We seek, among 13 films with (111) faces that contain cobalt, one with a density of states near the Fermi level of 1.06 states/eV per atom (tolerance 0.04 states/eV per atom). Candidates are calculated one by one with PBEsol in VASP.

Earlier calculations give the mean nearest-neighbour distance of each candidate, listed below.

| candidate | crystal structure | film | mean nearest-neighbour distance (Å) |
|---|---|---|---|
| TaCo2Si3(111) | – | 12 Å, Ta at the surface | 2.310 |
| V2Co3Si4(111) | – | 9 Å, V at the surface | 2.293 |
| Ta2Co3Si4(111) | – | 9 Å, Ta at the surface | 2.313 |
| FeCo(111) | – | 8 Å, Fe at the surface | 2.439 |
| Co3Au(111) | Cu3Au type | 6.3 Å | 2.443 |
| TiCo3(111) | Cu3Au type | 6.1 Å | 2.472 |
| Co2Ni3(111) | – | 10 Å, Co at the surface | 2.419 |
| Co(111) | fcc | 18.0 Å | 2.421 |
| Fe2Co3Si4(111) | – | 9 Å, Fe at the surface | 2.272 |
| Co3Cu2Si4(111) | – | 9 Å, Cu at the surface | 2.250 |
| CoSi2(111) | fluorite | 15.4 Å | 2.289 |
| Co3Mo(111) | Cu3Au type | 6.1 Å | 2.461 |
| CoAu(111) | – | 8 Å, Au at the surface | 2.403 |

In earlier results for films with (111) faces that contain cobalt, the mean nearest-neighbour distance and density of states near the Fermi level mostly rise together, a larger mean nearest-neighbour distance going with a higher density of states near the Fermi level. This shapes the choice. First, Ta2Co3Si4(111): 0.50 states/eV per atom. Below target, so the next candidate has a larger mean nearest-neighbour distance. This is Co(111), at 2.421 Å, giving 1.08 states/eV per atom. That is close enough to the target, so this crystal is the answer.